For NiPdPt2Ge4 (Pm), we search for the pressure that gives a mean nearest-neighbour distance of 2.4593 Å, with a tolerance of 0.0010 Å. The calculations use PBE in GPAW. Calculations are limited to this set: 0, 1.5, 3, 4.5 and 6 GPa.

Our starting point is 4.5 GPa, with a result of 2.4505 Å. The result so far is too low. Since pressure usually brings the atoms closer together, the next run uses 3 GPa, which gives 2.4560 Å. A straight line through the last two runs reaches the target at about 2.1 GPa. The nearest setting available is 1.5 GPa, which gives 2.4617 Å. The target of 2.4593 Å lies between the results for the neighbouring settings 1.5 GPa and 3 GPa, but neither result is within the tolerance. The closer of the two is 1.5 GPa, with 2.4617 Å. A straight line between the two results reaches 2.4593 Å at about 2.1 GPa.